Choosing the share of Te replaced by Se at which ZnBeTe2 (R3m) attains a required lattice parameter c

This section looks for the share of Te replaced by Se at which the lattice parameter c of ZnBeTe2 (R3m) comes to 19.960 Å (to within 0.080 Å). The calculations use r2SCAN in the unnamed plane-wave code. The choice of settings is limited to 0, 33.3, 50, 83.3 and 100 %, and no further values can be calculated.

At 83.3 %, the starting point, the result is 19.153 Å. That is too low, and one run does not show which way to go, so a second run is made at 50 %. It gives 19.693 Å. The last two points, joined by a straight line, reach the target at about 34 %. The closest available setting, 33.3 %, gives 19.915 Å. The result falls within the tolerance, so no further runs are needed. In all, three runs were made.